Target: a mean nearest-neighbour distance of 2.6157 Å for CdHgTeS (P3m1), within 0.0010 Å. The biaxial strain in the (0001) plane is varied, and each run is calculated with PET-OMat-S+D3(BJ) in UPET 0.3.1. Only the settings -0.8, 0, +0.8 and +1.6 % are accessible to the calculations.

The run at −0.8 % comes first and gives 2.6122 Å. Because stretching a crystal usually moves its atoms apart, a value that is too low points to the next setting, 0 %. It gives 2.6186 Å. None of the available settings meets the target. The results for −0.8 % and 0 %, which are neighbours, enclose 2.6157 Å but both lie outside the tolerance. Of the two, 0 % is closer, with 2.6186 Å. Linear interpolation gives an estimate of about −0.36 %.